One candidate at a time, calculations with RPBE in VASP determine the ionisation energy until one of 11 films that contain arsenic gives 4.965 eV within 0.030 eV. The crystal structures come from an earlier relaxation with a different method, PBEsol.

Earlier calculations provide the band gap of every candidate. The table shows these values.

| candidate | crystal structure | film | band gap (eV) |
|---|---|---|---|
| BaCa2As2(100) | Cmc2_1 | 9.3 Å | 0.550 |
| Al5As2P3(100) | Imm2 | 7.9 Å | 1.349 |
| AlAs(110) | zinc blende | 14.1 Å | 0.858 |
| GaBAs2(11-20) | R3m | 3.7 Å | 1.414 |
| AlGaAsN(11-20) | P3m1 | 7.1 Å | 0.618 |
| Ga2SbAs(11-20) | R3m | 8.3 Å | 0.825 |
| InAs(110) | zinc blende | 4.3 Å | 1.597 |
| GaAs(110) | zinc blende | 14.1 Å | 0.832 |
| Ga3Sb2As(100) | Imm2 | 8.4 Å | 0.786 |
| AlBSbAs(11-20) | R3m | 3.8 Å | 1.287 |
| CdSnAs2(11-20) | R-3m | 4.0 Å | 1.214 |

For films that contain arsenic, earlier results link a larger band gap to a higher ionisation energy in most cases. The choice of the next candidate follows this trend. Starting with BaCa2As2(100), the search obtains 2.938 eV. Too low. A candidate with a larger band gap follows, namely InAs(110) at 1.597 eV, and yields 4.970 eV. This crystal is the one the search looks for, so the search stops here.